**Al2O3 (R-3c): the share of O replaced by Br needed for a wanted maximum gap near the Fermi level**

At which share of O replaced by Br does the maximum gap near the Fermi level of Al2O3 (R-3c) reach 7.5 eV, within 0.2 eV? I answer this with HSE06 calculations in VASP 6.6.1. The geometries come from an earlier relaxation with r2SCAN. I can run calculations only at the following settings: 0, 2.38, 4.17 and 16.67 %.

Run one, at 0 %: 8.1 eV. My first run used the setting at one end of the range, and its result came out too high. That leaves only settings on one side, so I ran 2.38 % next, which gives 7.1 eV. I found no setting that works. The target of 7.5 eV lies between the results for 0 % and 2.38 %, which are neighbours in the list, yet both miss the tolerance. Closest: 2.38 %, with 7.1 eV. Linear interpolation puts the target near 1.4 %.